My aim was to find the pressure for which the Fermi velocity of Ni3Sn (Fm-3m) comes to 8.19 ×10⁵ m/s with an accuracy of 0.02 ×10⁵ m/s. I did this with HSE06 in VASP 6.6.1. The atomic positions and cell shapes come from a relaxation that I had done before with r2SCAN. The settings available to me were 0, 4, 8 and 16 GPa, and no others.

For a starting point I chose 0 GPa. This gave 7.72 ×10⁵ m/s. The starting setting was already at the limit of the range, and the value was too low, so only one direction was left to search. The run with 4 GPa gave 7.85 ×10⁵ m/s.

Using the last two runs for a linear estimate, I expected the target at roughly 14.5 GPa. At 16 GPa, the closest setting I had, the result was 8.18 ×10⁵ m/s. Since this lies within the tolerance, I took it as the final result and stopped.